## GaBPN (P3m1): lattice thermal conductivity at 300 K against biaxial strain in the (0001) plane

Question: at which biaxial strain in the (0001) plane does the lattice thermal conductivity at 300 K of GaBPN (P3m1) reach 169.6 W/(m K), within 4.0 W/(m K)? We answer this with PBEsol calculations in VASP. Runs are only possible at -3.6, -2.4, -1.2 and 0 %.

The search begins at 0 %, with a result of 137.2 W/(m K). Run one sat at the edge of the available settings. The value it gave was too low. So the search can only move one way from here. Next up is −2.4 %, which gives 180.6 W/(m K). The target lies between the results at −2.4 % and 0 %. So the next run is at −1.2 %, between them. It gives 158.9 W/(m K). −2.4 % and −1.2 % are neighbours among the available settings. Their results bracket the target of 169.6 W/(m K). Neither result is close enough. The better of the two is −1.2 %, which gives 158.9 W/(m K). On a straight line between them, the target would sit at about −1.8 %.

Here is the full list of runs. The order is the order in which they were made.

```
strain (%)	lattice thermal conductivity at 300 K (W/(m K))
0	137.2
-2.4	180.6
-1.2	158.9
```